**Tuning the density of SiSn (I-4m2) through the pressure**

The density of SiSn (I-4m2) should come to 6.06 g/cm³, within 0.02 g/cm³. I searched for the pressure that does this, using PET-OMAD-S in UPET. The calculations can only be done at 0, 2, 4 and 6 GPa, so those are the values to pick from.

I began with a run at 0 GPa. It came out at 5.78 g/cm³. The value is too low. From physics, pressure raises the density. So the next run uses 4 GPa. The result is 6.07 g/cm³. This lies within the tolerance of the target. The search took two runs.